# Crystals of space group P4/nmm: screening by Young's modulus

Target: a Young's modulus of 542.06 GPa (within 20.00 GPa) among 11 crystals of space group P4/nmm. Candidates are calculated one at a time with PBEsol using the unnamed plane-wave code.

The table lists the volume per atom of every candidate, taken from earlier calculations.

\begin{tabular}{lr}
\hline
candidate & volume per atom (Å³) \\
\hline
TaNbC2 & 10.98 \\
CoNiPt4 & 13.63 \\
MoSiGe & 14.05 \\
Na2Ag2TeSe & 23.01 \\
HfNbC2 & 11.59 \\
V2Pd & 13.51 \\
ZrTiAg & 18.48 \\
BaSrHfTiO6 & 13.18 \\
PaSb2 & 26.31 \\
TaNbAl6 & 15.62 \\
VAu & 15.04 \\
\hline
\end{tabular}

Within crystals of space group P4/nmm, earlier data link a larger volume per atom with a lower Young's modulus in most cases. This guides the choice, and the rule is not applied beyond crystals of space group P4/nmm.

A first calculation for BaSrHfTiO6 yields 271.31 GPa.

This is too low, so a crystal with a smaller volume per atom is next: TaNbC2, with 10.98 Å³. It gives 536.90 GPa.

This crystal is the one that was looked for. No further candidates are checked.